At which share of S replaced by Se does the volume per atom of GaAg2BS4 (I-4) come to 22.05 Å³, within 0.20 Å³? We determine this with HSE06 in the unnamed plane-wave code. Only the settings 0, 25, 50, 75 and 100 % are open to calculation.

The first run, at 0 %, gives 18.89 Å³.

A first result below the target at the outermost setting leaves only one direction open. The search therefore turns to 50 % and finds 20.41 Å³.

This moves toward the target without reaching it, so the next run lies further on, at 100 %. It gives 22.07 Å³.

This lies within the tolerance of the target, so the search ends.

An interpolation between the runs places exactly 22.05 Å³ at about 99.4 %.